Pressure as a means of setting the lattice parameter a of AsI3 (R-3)

This page records a search for the pressure that brings the lattice parameter a of AsI3 (R-3) to 6.7651 Å (tolerance 0.0200 Å), using SevenNet-0+D3(BJ) as implemented in SevenNet. Only the following settings can be computed: 0, 1, 2 and 4 GPa.

The search begins at 0 GPa, where the result is 7.1007 Å. The result up to this point is too high. Given that pressure usually shortens the lattice parameters, the setting 2 GPa is taken next, and it gives 6.8904 Å. Fitting a straight line to the two most recent points suggests about 3.2 GPa. The closest setting that can be used is 4 GPa, where the result is 6.7679 Å. The result is within the tolerance, so no further runs are needed. The search required three runs in total.